**The mean nearest-neighbour distance of CaFeSO (Cmc2_1) as a function of the pressure**

Which pressure brings the mean nearest-neighbour distance of CaFeSO (Cmc2_1) to 2.055 Å, within 0.002 Å, was established by successive PBE calculations with VASP. Calculations are available only at 0, 2, 4 and 8 GPa, so the search is confined to these settings.

The search begins at 0 GPa, where the value is 2.080 Å. It is known that pressure usually brings the atoms closer together. As the result so far was too high, the search continued with 4 GPa, yielding 2.054 Å. That result falls within the tolerance, which brought the search to an end. By interpolation, the value would equal 2.055 Å precisely at approximately 3.85 GPa.